We want the transverse strain of Y2C (R-3m) at -0.15 %, within 0.03 %. Calculations with PBE in VASP 6.6.1 tell us which strain along [0001] under uniaxial stress achieves this. Runs are available at -3, -1.5, +1.5 and +3 % and at no other setting, so the answer must be one of these.

Our first setting is +3 %. It gives -0.28 %. So far the result is too low. We know that a crystal that is stretched in one direction usually shrinks across it. This points us to -1.5 %, and the run there gives 0.17 %.

A linear estimate from the last two runs points to about +1.7 %. We run at +1.5 %, the closest setting we have, and get -0.15 %. This result meets the target within the tolerance, and the search ends.